We want the strain along [1-100] under uniaxial stress that brings the density of Mn3Fe8Co (R32) to 9.467 g/cm³, allowing 0.005 g/cm³ either way. Calculations with PBEsol in VASP 6.6.1 settle this. The settings we can compute are limited to -2.25, -1.5, -0.75 and 0 %.

At 0 %, the first run gives 9.359 g/cm³. The value so far is too low. Since stretching a crystal usually lowers its density, the next setting to try is -0.75 %, which gave 9.395 g/cm³. Following a straight line through the last two runs, the target falls at about -2.25 %. So the next run is at -2.25 %, the nearest available setting, giving 9.468 g/cm³. That is inside the tolerance for a target of 9.467 g/cm³, so we stop after three runs.

For reference, here are all the runs described above, in the order we made them.

| strain (%) | density (g/cm³) |
|---|---|
| 0 | 9.359 |
| -0.75 | 9.395 |
| -2.25 | 9.468 |